## Which shear strain between [1-100] and [11-20] brings C (P6_3/mmc) to the set mean nearest-neighbour distance

This search looks for the shear strain between [1-100] and [11-20] that brings the mean nearest-neighbour distance of C (P6_3/mmc) to 1.4115 Å, within 0.0009 Å, using LDA in SIESTA 5.4.2. The settings open to us are limited to 0, +1.5, +3 and +4.5 %.

At +4.5 % the result is 1.4057 Å. First run at an end of the range: too low. Remaining settings all lie on one side, and +3 % is next, with 1.4111 Å. The search ends with this run, as the result lies within the tolerance.